At which biaxial strain in the (0001) plane does the strain normal to the plane of Zr3CN2 (P-3m1) come to -0.91 %, within 0.20 %? SevenNet-0 calculations in SevenNet were used to find out. The available runs covered -2, -1, +1 and +2 %, and nothing in between or beyond.

At -1 %, the initial run yielded 0.90 %.

Because a crystal that is stretched in a plane usually gets thinner across it, and because the value so far was too high, the search continued with +1 %. This run gave -0.90 %. The result met the target of -0.91 % within the tolerance, so no further runs were made.